To find which of 13 crystals of four elements reaches a band gap of 2.623 eV within 0.100 eV, calculations with WC in GPAW 26.7.0 are made candidate by candidate. Structural relaxation preceded these calculations and was done with PBE.

Each candidate's mean atomic mass is known beforehand and appears in the table below.

```
candidate    structure  mean atomic mass (u)
Sc3AlInN5         C2/m                    35
Ga3Sb3As2N4         Cm                    65
ScFeBi2O6           Cm                    61
In4As2PN            Pm                    82
YCd4SbO4        P4/mmm                    72
Si4GeSnO12          C2                    28
CsLiTa2O6         Amm2                    60
ZnHgPb6Se8        P2/m                   134
AlGaIn6P8           P1                    65
NbTl3Se2S2        Fmm2                   116
NaLiAs2F12        R-3m                    25
AlCoAgPt          P4mm                    97
MgHg3Ge2Se8         C2                   100
```

Since earlier results for crystals of four elements show a higher mean atomic mass mostly going with a smaller band gap, the candidates are chosen accordingly. First comes In4As2PN, with a band gap of 0.000 eV. Too low a result calls for a lower mean atomic mass, and NaLiAs2F12, with 25 u, gives 4.844 eV. Taking a straight line through the last two results, a mean atomic mass of about 51 u should meet the target. This makes CsLiTa2O6, at 60 u, the next choice, and it gives 2.682 eV. The crystal thus meets the target within the tolerance, and the search ended.